We searched for the strain along [010] under uniaxial stress that brings the volume per atom of NbW3Mo2 (Amm2) to 16.174 Å³ within 0.010 Å³, using r2SCAN in VASP. No setting other than 0, +0.75, +1.5 and +2.25 % can be run.

A first calculation at +0.75 % yields 16.203 Å³.

With the value too high and given that stretching a crystal usually gives it more volume, the search continues at 0 %: 16.152 Å³.

The target of 16.174 Å³ falls between the results for 0 % and +0.75 %, two adjacent settings, and neither result is within tolerance. So no setting fits. The closest is 0 % (16.152 Å³), and a straight line between the two meets the target at roughly +0.32 %.